## Which of the crystals of four elements has the wanted elastic constant C44

Goal: an elastic constant C44 of 119.0 GPa, with a tolerance of 4.0 GPa. Candidates: 11 crystals of four elements. Method: PBEsol in VASP, one crystal per run. Candidates and their mean nearest-neighbour distance, from earlier calculations:

| candidate | mean nearest-neighbour distance (Å) |
|---|---|
| AlCuAgPd (F-43m) | 2.634 |
| TiTa2W2C5 (I4/mmm) | 2.143 |
| Na2Li2SeS (R3m) | 2.683 |
| MgSnSeC (R3m) | 2.249 |
| CaPbC2O6 (R-3) | 1.525 |
| Na2NbBiO6 (R3) | 2.078 |
| Al2GaInO6 (P-3m1) | 1.915 |
| AlIn2SbAs2 (I-4m2) | 2.598 |
| NaLiAg2Se2 (P4mm) | 2.767 |
| Be3Cd3Se5S (P3m1) | 2.322 |
| Na2Mg2SbP (P4mm) | 2.805 |

Among crystals of four elements, those with a larger mean nearest-neighbour distance mostly have a lower elastic constant C44, according to earlier results. The choice follows that.

First up: AlIn2SbAs2. Result: 33.3 GPa. Below target, so Al2GaInO6 is chosen for its smaller mean nearest-neighbour distance of 1.915 Å. It yields 118.5 GPa. The search ends with Al2GaInO6, at 118.5 GPa, after two runs.